We look for a crystal among 12 crystals of four elements whose maximum zone-centre phonon frequency without LO shift is 394.1 cm⁻¹, to within 20.0 cm⁻¹. Each candidate is calculated in turn with PET-OMAD-S, using UPET 0.3.1.

For each candidate, the bulk modulus is already known from previous calculations. The values are:

| candidate | structure | bulk modulus (GPa) |
|---|---|---|
| YSc3GaN5 | Cm | 174.89 |
| CaPb3Se2S2 | R-3m | 50.98 |
| Zn3HgTe2Se2 | P3m1 | 50.42 |
| MgCd3TeSe3 | P3m1 | 46.38 |
| Nb3V3CN5 | Cm | 306.35 |
| ScAl2GaN4 | P2/m | 212.77 |
| LuScInN3 | Imm2 | 194.66 |
| Mg6WSeO12 | R-3 | 139.86 |
| TiTaSiC | R3m | 180.36 |
| CaHf2W2S6 | P4/mmm | 98.63 |
| VWSi3Ge | Amm2 | 188.10 |
| Al4Ga2As5N | P3m1 | 76.03 |

For crystals of four elements, previous results indicate that the maximum zone-centre phonon frequency without LO shift is mostly higher where the bulk modulus is higher. This trend is used to choose candidates.

A first calculation, for ScAl2GaN4, yields 688.4 cm⁻¹. To bring the value down, we go to a lower bulk modulus. The candidate CaHf2W2S6, at 98.63 GPa, gives 395.1 cm⁻¹. This is the crystal that was looked for, so the search ends here.